The question addressed is which share of Cu replaced by Ag brings the mean nearest-neighbour distance of CdCu2GeTe4 (Fmm2) to 2.6113 Å, within 0.0030 Å. Answers are obtained from r2SCAN calculations carried out in GPAW 26.7.0. Within this study, a crystal can be evaluated at 0, 25, 50, 75 and 100 % only.

At 75 %, the initial calculation yields 2.6562 Å.

As the result exceeds the target and its dependence on the setting is not yet known, a second point is taken at 25 %, which gives 2.6184 Å.

The last step moved in the right direction but not far enough. The next run is therefore made further on, at 0 %, and gives 2.6107 Å.

This agrees with the target of 2.6113 Å within the tolerance, and the search ends after three runs.